For FeC5O5 (C2/c), the pressure is sought at which the maximum zone-centre phonon frequency without LO shift equals 2176 cm⁻¹ to within 1 cm⁻¹. The runs use r2SCAN+D3(BJ) in the unnamed code. Calculations can be done at 0, 1.5, 3 and 4.5 GPa and at no other setting.

The first value, obtained at 0 GPa, is 2160 cm⁻¹. A value that is too low at the outermost setting leaves a single direction open. The search therefore continues with 1.5 GPa and obtains 2169 cm⁻¹. A straight line through the two latest results crosses the target near 2.7 GPa. The closest available setting is 3 GPa, and it yields 2176 cm⁻¹. The result lies close enough to 2176 cm⁻¹, so the search stops after three runs.